Which of the crystals of space group P3m1 that contain arsenic has the required volume per atom

The aim is to find, among 11 crystals of space group P3m1 that contain arsenic, one with a volume per atom of 24.551 Å³ to within 0.300 Å³. Each candidate was calculated in turn with r2SCAN+rVV10 in the unnamed plane-wave code. The table lists the known mean atomic mass of every candidate.

```
candidate	mean atomic mass (u)
Al2In4As5P	77
AlIn2As3	80
SnAsBr	91
In2AsP	84
Al2AsP	40
SbAs5Te7Se2	103
Cd2AsI	107
Al3As2P	44
Al2GaSbAs2	66
GaIn2Sb2As	103
In3As2P	88
```

Earlier results for crystals of space group P3m1 that contain arsenic suggest that the volume per atom is mostly larger where the mean atomic mass is higher, and the search uses this as a guide.

The first candidate is Al2In4As5P, with a volume per atom of 25.798 Å³.

The value is too high, so the next candidate, Al2GaSbAs2, has a lower mean atomic mass (66 u). It yields 24.715 Å³.

That identifies the crystal sought, and no further candidates are needed.